Searching crystals of space group Pm for a chosen minimum direct gap

This part looks for a crystal among 15 crystals of space group Pm whose minimum direct gap is 1.5 eV, with a tolerance of 0.1 eV. Candidates are calculated one after the other with r2SCAN, using VASP.

For each candidate, the mean nearest-neighbour distance has been calculated before, and the values are given in the table below.

| candidate | mean nearest-neighbour distance (Å) |
|---|---|
| Ge5SnN8 | 1.849 |
| Rb2Y2S3O | 2.684 |
| Al4SbAs2P | 2.444 |
| Cd3HgSe4 | 2.660 |
| ZnCd2HgSe4 | 2.563 |
| SiGe3Sn2N8 | 1.834 |
| Zr2BiAs3S12 | 2.286 |
| TiWO5 | 1.857 |
| Y3GaN4 | 2.126 |
| Si7SnC8 | 1.892 |
| HfZnAl2N4 | 1.918 |
| SiGeSn4N8 | 1.891 |
| Ti3GeO8 | 1.821 |
| Sc4AlIn3N8 | 2.217 |
| NaLiHf4Bi2O12 | 2.107 |

Among crystals of space group Pm, the minimum direct gap has mostly been found to decrease as the mean nearest-neighbour distance becomes larger in earlier results, so this helped decide which candidate to try next.

The search starts with Al4SbAs2P, which gives 1.0 eV. The result lies below the target, so Zr2BiAs3S12 is tried next, as its mean nearest-neighbour distance is smaller (2.286 Å). It gives 1.0 eV. Since the result is below the target, a crystal with a smaller mean nearest-neighbour distance is chosen next. This is Y3GaN4, whose mean nearest-neighbour distance is 2.126 Å, and it gives 1.5 eV. This matches the target of 1.5 eV within the tolerance, so the search among the crystals ends here.